**Finding the pressure that gives BaHfTi2O7 (Imma) its target density**

The question for BaHfTi2O7 (Imma) is at which pressure its density reaches 6.565 g/cm³, within 0.030 g/cm³. We answer it with r2SCAN calculations in the unnamed code. Keep in mind that the calculations can only be done at 0, 4, 8, 12 and 16 GPa.

We start at 0 GPa and get 6.416 g/cm³. So far the result is too low. We know that pressure raises the density, so that points to 4 GPa as the next setting. It gives 6.557 g/cm³. Close enough to the target of 6.565 g/cm³, so we are done after two runs.